### Determination of the pressure at which MgGeO3 (R-3) attains a specified lattice parameter a

This entry documents a search for the pressure at which MgGeO3 (R-3) attains a lattice parameter a of 4.916 Å (tolerance 0.005 Å), using rigid-ion Morse in LAMMPS 22 Jul 2025. Results exist for the settings 0, 4, 8 and 12 GPa only. Intermediate settings were not computed.

The search begins at 0 GPa, where the result is 4.959 Å. As pressure usually shortens the lattice parameters, and the value obtained so far was too high, the search continued with 8 GPa. The result was 4.905 Å. Since the target falls between the values at 0 GPa and 8 GPa, 4 GPa is chosen next, yielding 4.931 Å. The search ends without a match. Settings 4 GPa and 8 GPa are neighbours, and their results bracket 4.916 Å, yet both fall outside the tolerance. Linear interpolation places the target at roughly 6.3 GPa. The nearest result is that of 8 GPa, namely 4.905 Å.